I want to know at which strain along [11-20] under uniaxial stress the transverse strain of Th2Co17 (R-3m) reaches 1.1 %, within 0.1 %. I answer this with CHGNet 0.3.0 calculations in the chgnet package. The available runs cover -3, -1.5, +1.5 and +3 % and nothing in between.

The run at +1.5 % comes out at −0.5 %.

At this point the value was too low, and it is known that a crystal that is stretched in one direction usually shrinks across it. Following that, I tried −3 %, which gave 1.1 %.

That is within the tolerance, so I ended the search here after two runs.